# A worked example: pressure and the density of EuCO3 (R3m)

Our question: at what pressure does the density of EuCO3 (R3m) reach 5.9 g/cm³, within 0.1 g/cm³? We answer it with PBE calculations in VASP 6.6.1. The available settings are 0, 3, 6 and 12 GPa. No values in between can be computed here.

Run one, at 12 GPa, gives 6.4 g/cm³. So far the value is too high. Since pressure raises the density, the search moves to 3 GPa. That run gives 5.6 g/cm³. Draw a straight line through the last two runs. It reaches the target at about 6.4 GPa. The nearest available setting is 6 GPa. It gives 5.9 g/cm³. The result lies within the tolerance. The search is over after three runs.